Task: among 15 films that contain hafnium, find one with a density of states near the Fermi level of 0.604 states/eV per atom ± 0.020 states/eV per atom. Each candidate is calculated separately with r2SCAN in the unnamed code. Previous calculations provide the mean nearest-neighbour distance for each candidate, shown in the table.

| candidate | crystal structure | film | mean nearest-neighbour distance (Å) |
|---|---|---|---|
| HfTiNbN3(010) | Imm2 | 8.7 Å | 2.142 |
| HfGaNi(10-10) | P-62m | 11.8 Å | 2.530 |
| HfVSi4(010) | Amm2 | 3.6 Å | 2.412 |
| Hf2AlN(10-10) | P6_3/mmc | 13.7 Å | 2.375 |
| HfTa2C3(001) | Immm | 19.2 Å | 2.219 |
| HfTi3N4(010) | C2/m | 7.6 Å | 2.024 |
| HfB2(10-11) | P6/mmm | 19.2 Å | 2.023 |
| HfTiSi4(110) | F222 | 8.4 Å | 2.513 |
| ZrHfSn(10-10) | P-62m | 13.3 Å | 2.911 |
| Hf3Si2(101) | P4/mbm | 8.0 Å | 2.605 |
| HfNi2Si2(100) | I4/mmm | 5.6 Å | 2.325 |
| Hf5Sn6Pb4(0001) | – | 13 Å, Pb at the surface | 2.945 |
| HfTiCN(11-20) | R3m | 4.7 Å | 2.084 |
| HfTiSi2(010) | – | 8 Å, Hf at the surface | 2.639 |
| HfWN2(11-20) | P-6m2 | 8.7 Å | 2.118 |

In earlier results for films that contain hafnium, mean nearest-neighbour distances and densities of states near the Fermi level mostly rise together: a larger mean nearest-neighbour distance, a higher density of states near the Fermi level. The selection follows this trend.

We start with ZrHfSn(10-10) and obtain 0.778 states/eV per atom.

Since that is too high, HfTiSi2(010), with a smaller mean nearest-neighbour distance of 2.639 Å, is next. Result: 0.603 states/eV per atom.

That is the crystal sought. Search complete after two runs.